The task is to find the biaxial strain in the (0001) plane that gives HfSe2 (CdI2 type) a mean nearest-neighbour distance of 2.71 Å. The result may differ from the target by 0.01 Å. Each run uses rev-vdW-DF2 in CP2K. Runs can be carried out at -3, -1.5, 0, +1.5 and +3 % and at no other settings.

The first setting tried is 0 %. The calculation gives 2.68 Å. At this point the value is too low. The relevant fact is that stretching a crystal usually moves its atoms apart. This points to +3 % as the next setting. The run gives 2.71 Å. The result lies within the tolerance. The search took two runs in total.